# Target mean nearest-neighbour distance for WMoSi4 (C2/m): search over thickness of a film with (100) faces

The aim is to find the thickness of a film with (100) faces at which the mean nearest-neighbour distance of WMoSi4 (C2/m) reaches 2.546 Å, within 0.003 Å. This is determined by calculations with PBE in VASP. Calculations are available only at the following settings: 3.9, 7.9, 11.8 and 15.7 Å.

Run 1 is made at 15.7 Å and gives 2.577 Å. The first run used the extreme setting at one end of the available range, and its value was already too high. Only settings on one side of it could therefore bring the value down, and the next run used 7.9 Å, which gave 2.548 Å. This meets the target within the tolerance. In total, two runs were needed.